**Finding the strain along [100] under uniaxial stress that gives Ba3SrSn4O12 (Pmm2) a chosen transverse strain**

The aim is to find the strain along [100] under uniaxial stress at which Ba3SrSn4O12 (Pmm2) has a transverse strain of −0.248 %, within 0.060 %. Each run is a PBEsol calculation in GPAW 26.7.0. Only -2.4, -1.2, +1.2 and +2.4 % are possible as settings for the runs.

The first setting is +2.4 %, and it gives −0.535 %. The current result is too low, and a crystal that is stretched in one direction usually shrinks across it. The search therefore continues with −1.2 %, which gives 0.290 %. A straight line through the last two points crosses the target at about +1.1 %. Of the available settings, +1.2 % is nearest. It gives −0.276 %. That lies within the tolerance around the target of −0.248 %. The search stops here.